Screening films that contain iron for a chosen net spin moment per atom

The aim was to find, among 10 films that contain iron, one whose net spin moment per atom is 0.871 μB to within 0.060 μB. I used PBEsol in GPAW 26.7.0 with local orbitals and calculated one candidate at a time. Earlier calculations give the density of states near the Fermi level of all candidates, as listed below.

| candidate | crystal structure | film | DOS within 0.2 eV of the Fermi level (states/eV per atom) |
|---|---|---|---|
| FeB(001) | Pnma | 5.9 Å | 0.60 |
| FeCoPt2(110) | Pmmm | 6.5 Å | 1.01 |
| Fe5Ru2(110) | – | 14 Å, Ru at the surface | 1.10 |
| FeCo4(100) | C2/m | 3.6 Å | 1.15 |
| BaFe2As2(101) | I4/mmm | 3.7 Å | 0.70 |
| MnAl2Fe(110) | P4/mmm | 6.1 Å | 1.13 |
| Fe3Sn(110) | Fm-3m | 6.3 Å | 0.99 |
| FeSb2(010) | Pnnm | 9.7 Å | 0.70 |
| FeCo(100) | Cmmm | 6.9 Å | 1.07 |
| Fe5Co2(110) | C2/m | 3.8 Å | 1.05 |

I relied on a trend seen in earlier results for films that contain iron: where the density of states near the Fermi level is higher, the net spin moment per atom is mostly larger as well.

I started with FeCoPt2(110), which gives 1.428 μB.

The result lies above the target, so the next candidate was BaFe2As2(101), with a lower density of states near the Fermi level of 0.70 states/eV per atom. Its result is 0.872 μB.

I therefore take this crystal as the answer to the search, after two runs in total.